To find the number of layers at which the band gap of SnSe2 (CdI2 type) is 0.79 eV, within 0.01 eV, I ran a series of calculations with r2SCAN+D3(BJ) in VASP 6.6.1. For the structures, I took the ones previously relaxed with PBE+D3(BJ). Runs are possible only at 1, 2, 3 and 5 layers, so that is the set of settings to choose from.

The first setting was 1 layer, with a result of 1.04 eV.

Because the run at the end of the range already gave too high a value, the remaining candidates all lay on one side of it. Of those, 3 layers was next, and it gave 0.91 eV.

The value moved toward the target without reaching it, so the next run was at 5 layers, further in the same direction, and came out at 0.79 eV.

Since this lies within the tolerance, the search was complete after three runs.

For reference, the table below lists every run from above in the order it was done.

| layers | band gap (eV) |
|---|---|
| 1 | 1.04 |
| 3 | 0.91 |
| 5 | 0.79 |